At what biaxial strain in the (001) plane does YScInN3 (Imm2) reach a band gap of 1.576 eV, within 0.010 eV? To find out, I run calculations with SCAN in VASP. These calculations start from structures relaxed earlier with PBEsol. Runs are possible only at the following settings: -2.4, -1.6, -0.8 and 0 %.

The first run, at 0 %, gives 1.616 eV. The value from the first run, taken at an end of the range, was too high. The settings left to try all lie on the same side of it. Of these, -1.6 % is next, with a result of 1.498 eV. From the last two runs, a linear estimate gives -0.54 %. The closest setting available is -0.8 %, and it gives 1.580 eV. The result is within the tolerance, so no further runs are needed. The search took three runs in total.